## Tuning the volume per atom of Ba2ZrTiO6 (P4/mmm) by strain along [001] under uniaxial stress

Target: a volume per atom of 13.728 Å³ for Ba2ZrTiO6 (P4/mmm), within 0.010 Å³. Calculations with r2SCAN in VASP 6.6.1 search over strain along [001] under uniaxial stress. The search is limited to runs at -1, 0, +1 and +2 %.

At +1 %, the result is 13.883 Å³. The current value is too high. As stretching a crystal usually gives it more volume, the search steps to 0 % and obtains 13.807 Å³.

On a straight line through the last two points, the target lies at about -1.0 %. A run at the nearest setting, -1 %, gives 13.734 Å³. The result lies within tolerance, and the search is complete after three runs.